# Finding the strain along [1-100] under uniaxial stress that gives GeC (R-3m) a chosen density

At which strain along [1-100] under uniaxial stress does the density of GeC (R-3m) reach 5.34 g/cm³, within 0.01 g/cm³? Calculations with GFN1-xTB in tblite 0.8.0 answer this. The choice is limited to 0, +1, +2 and +3 %, since runs are possible only there.

The search starts at +1 %, which gives 5.41 g/cm³.

So far the result is too high, and stretching a crystal usually lowers its density. The search therefore continues with +2 %, giving 5.37 g/cm³.

A linear estimate from the last two runs puts the target near +2.8 %. The closest available setting is +3 %, which gives 5.34 g/cm³.

This is within the tolerance, so the search ends after three runs.